# Biaxial strain in the (001) plane as a route to a target density in Cd2SeS (P-4m2)

For Cd2SeS (P-4m2), we seek the biaxial strain in the (001) plane at which the density comes to 5.038 g/cm³ within 0.004 g/cm³, using PBE calculations in GPAW. Calculations are available only at -2.4, -1.6, -0.8 and 0 %, so the answer must be chosen from these settings.

A first calculation at -0.8 % yields 5.064 g/cm³. The value so far is too high. Since stretching a crystal usually lowers its density, the next run uses 0 %, which gives 5.039 g/cm³. This agrees with the target of 5.038 g/cm³ within the tolerance, so the search ends after two runs.